Which pressure brings the volume per atom of NaCl (rock salt) to 19.52 Å³, within 0.20 Å³? Calculations with PET-OMat-S, carried out in UPET, settle this. The available runs are limited to 0, 2, 4, 6 and 8 GPa.

We begin at 0 GPa. The result is 23.09 Å³. At this stage the value is too high. Because pressure lowers the volume per atom, the search moves to 4 GPa. The result is 20.34 Å³.

A straight line through the last two runs reaches the target at about 5.2 GPa. The nearest available setting is 6 GPa, and it gives 19.43 Å³. The target is reached at 6 GPa, where the value is 19.43 Å³. This took three runs.